The task is to find, among 12 crystals that contain nitrogen, a crystal with a band gap of 0.82 eV, within 0.20 eV. Candidates are calculated one at a time with mBJ in VASP. The crystal structures had been relaxed beforehand with PBEsol. The mean atomic mass of each candidate is already known and is listed below.

```
candidate      structure  mean atomic mass (u)
MgSnN2              P3m1                 42.76
InN          zinc blende                 64.41
Al5BN6              P3m1                 19.15
YSc2Ga3N6           P3m1                 39.34
Sc2AlInN4           R-3m                 35.97
SiGeSnN4          P2_1/m                 39.35
Al10GaInN12         C2/m                 25.94
YSc4AlInN7            Cm                 36.33
YSc2GaN4          I4/mmm                 38.07
ScAlN2              R-3m                 24.99
Al2GaB3N6             Cm                 20.01
AlN             wurtzite                 20.49
```

Among crystals that contain nitrogen, those with a higher mean atomic mass have mostly had a smaller band gap in earlier results, and the search uses this as a guide. For YSc2Ga3N6, the first candidate, the band gap comes out as 1.72 eV. The result is too high. The next candidate, SiGeSnN4, has a higher mean atomic mass (39.35 u) and gives 2.86 eV. Contrary to expectation, SiGeSnN4 gave a result further from the target, so the mean atomic mass is not the sole determinant. The search proceeds. With the result too high, the search turns to a higher mean atomic mass. InN, with 64.41 u, gives 0.64 eV. This matches the target within the tolerance, so this crystal is the one sought.